Using LDA in CP2K, I searched for the biaxial strain in the (001) plane at which SiSn (Pmma) has a maximum zone-centre phonon frequency without LO shift of 433 cm⁻¹, to within 1 cm⁻¹. The available runs cover -2.4, -1.6, -0.8 and 0 % and nothing in between.

The run at 0 % comes out at 418 cm⁻¹. My first run used a setting at one end of the available range, and the value came out too low. That left only the settings on one side. I ran -1.6 % next, and it gave 433 cm⁻¹. This result meets the target within the tolerance, and two runs were enough.